Here the target is a mean nearest-neighbour distance of 2.1051 Å for Mg2ZnO3 (C2/m), within 0.0020 Å, and the quantity we vary is the biaxial strain in the (001) plane. Calculations are done with PBEsol in GPAW. Keep in mind that calculations are available only at -3, -2, -1 and 0 %, so the answer has to be one of these settings.

Starting at -2 %, we find 2.0766 Å.

So far the result is too low. Recall that stretching a crystal usually moves its atoms apart. Following that, we try -1 % next and obtain 2.0949 Å.

A linear estimate from the last two points puts the target near -0.4 %. We take the closest setting, 0 %, and obtain 2.1052 Å.

That is close enough to the target of 2.1051 Å, and the search ends after three runs.